Among 8 crystals that contain nitrogen, we look for a minimum direct gap of 1.06 eV, within 0.20 eV. Calculations with r2SCAN+D3(BJ) in GPAW test the candidates one after another. Before these calculations, the crystal structures had been relaxed with another method, PBEsol. The mean atomic mass of each candidate is already known:

```
candidate,structure,mean atomic mass (u)
AlGaIn2N4,P3m1,48
AlGaPN,Cm,35
AlN,wurtzite,20
MgGeN2,I-42d,31
NaN3,R-3m,16
Al4N3F3,C2,21
AlBAsN,R3m,32
Al2InN3,I-4m2,35
```

Among crystals that contain nitrogen, a higher mean atomic mass mostly goes with a smaller minimum direct gap. Earlier results show this. We use it to pick the next candidate. We start with MgGeN2. The result is 3.21 eV. Above target, so the search turns to a higher mean atomic mass. AlGaIn2N4 has 48 u and gives 1.02 eV. Close enough. This is the crystal with a result near 1.06 eV, and no more candidates are needed.